Our task is to locate the biaxial strain in the (0001) plane that brings the elastic constant C12 of MgGeN2 (R-3m) to 108.34 GPa, within 3.00 GPa, by means of PBEsol calculations in Quantum ESPRESSO. Runs may be carried out at -1.5, 0, +1.5 and +3 %, and at no other settings.

We begin at 0 %, which yields 114.12 GPa.

The value exceeds the target, but one run does not tell us which way to proceed. We therefore try +1.5 %, which gives 97.80 GPa.

Between the neighbouring settings 0 % and +1.5 % the result passes through the target value 108.34 GPa, but neither setting brings it within the tolerance. The best available choice is 0 %, which gives 114.12 GPa. A linear estimate between the two results places the target near +0.5 %.